Task: find which of 14 crystals of four elements has a minimum direct gap of 1.89 eV, within 0.06 eV. Minimum direct gap is calculated one candidate at a time with HSEsol in VASP 6.6.1. The calculations used structures previously relaxed with rVV10. The table gives the known mean atomic mass of every candidate.

```
candidate	mean atomic mass (u)
InB2PN2 (Cm)	33
PbAs2Te2Se2 (R-3m)	110
PtGeSe2S2 (P2/m)	82
Mo4Te3Se4S (Pm)	93
AlB2PN2 (Cm)	18
W3MoSe2S6 (P3m1)	83
Ga4TeSeS2 (P3m1)	69
GaB2PN2 (Cm)	25
GaInSeS (P-6m2)	74
SrAlSiH (P3m1)	36
Al4TeSeS2 (P3m1)	47
GeBi2Te2S2 (R3m)	116
GeBi2Sb2S7 (P3m1)	80
CaAlSiH (P3m1)	24
```

Earlier results for crystals of four elements show that those with a higher mean atomic mass mostly have a smaller minimum direct gap. This guides the choice of the next candidate.

Mo4Te3Se4S is calculated first and gives 1.20 eV. To raise the value, Al4TeSeS2 (mean atomic mass 47 u, so lower) is tried: 1.88 eV. With this result inside the tolerance, this crystal is the answer. The search ends.